The aim was to find the pressure at which the longitudinal speed of sound of CdSe (wurtzite) reached 3.625 km/s, within 0.010 km/s. This was determined by calculations with PBEsol in VASP. No settings other than 0, 1, 2 and 4 GPa could be used for the runs.

Starting at 0 GPa, the calculation gave a value of 3.576 km/s. Since the first run already lay at an end of the range and fell below the target, the remaining choices lay on a single side. The search moved to 2 GPa, where the result was 3.680 km/s. From a linear estimate based on the last two runs, the target was expected at about 0.9 GPa. The next run, at 1 GPa, gave 3.628 km/s. The value was within the tolerance, so the search concluded after three runs.

The runs were made in the order shown in the table below.

```
pressure (GPa)  longitudinal speed of sound (km/s)
0                                            3.576
2                                            3.680
1                                            3.628
```